### Selecting among crystals of space group P-62m by Young's modulus

The search covers 11 crystals of space group P-62m, looking for a Young's modulus of 125.7 GPa with a tolerance of 5.0 GPa. Each candidate is calculated separately with PET-OMat-S in UPET.

The table below lists the mean nearest-neighbour distance of every candidate, taken from earlier calculations.

| candidate | mean nearest-neighbour distance (Å) |
|---|---|
| PdWGe | 2.5084 |
| Zr6GaTe2 | 2.8712 |
| ThCoPb | 2.8991 |
| CrFeNi2P2 | 2.2518 |
| AlRuW | 2.5170 |
| ScAuP | 2.5728 |
| PdRuSi | 2.4234 |
| Ti3Nb3SiGe2 | 2.6127 |
| VPdSi | 2.4769 |
| Fe6SiGe2 | 2.3774 |
| TaC | 2.1477 |

Among crystals of space group P-62m, a larger mean nearest-neighbour distance mostly goes with a lower Young's modulus, according to earlier results. The search uses this trend to pick the next candidate.

1. The first candidate is PdRuSi, with a Young's modulus of 145.5 GPa.
2. This is too high, so a crystal with a larger mean nearest-neighbour distance is next: VPdSi, with 2.4769 Å. It gives 181.5 GPa.
3. VPdSi does not follow the rule of thumb, since its result lies further from the target. Factors besides the mean nearest-neighbour distance play a part, and the search continues. Since the result exceeds the target, the next choice is Ti3Nb3SiGe2, whose mean nearest-neighbour distance of 2.6127 Å is larger. It yields 216.3 GPa.
4. Against the rule of thumb, the value for Ti3Nb3SiGe2 is further from the target than before. The mean nearest-neighbour distance is therefore not all that counts, and further candidates follow. The next candidate, ThCoPb, has a larger mean nearest-neighbour distance of 2.8991 Å, chosen because the last result was too high. Its result is 102.6 GPa.
5. The last two results, taken along a straight line, suggest a mean nearest-neighbour distance of roughly 2.8409 Å. Among the candidates left, Zr6GaTe2 with 2.8712 Å is the closest match and gives 122.3 GPa.

This crystal is the one sought, which ends the search after five runs.